We ask at which pressure the Fermi velocity of LiCdH2 (P4/mmm) reaches 9.436 ×10⁵ m/s, within 0.050 ×10⁵ m/s, and answer with vdW-DF-cx calculations in SIESTA. Runs are available at 0, 2.5, 5 and 10 GPa and at no other setting.

Our first run uses 0 GPa and returns 8.841 ×10⁵ m/s.

The opening run at the edge of the range returns a value below the target. That leaves settings on one side only, and 2.5 GPa comes next, with a result of 9.144 ×10⁵ m/s.

The last two runs define a straight line that hits the target at about 4.9 GPa. We calculate at the nearest available setting, 5 GPa, which gives 9.411 ×10⁵ m/s.

The result lies within the tolerance, which ends the search after three runs.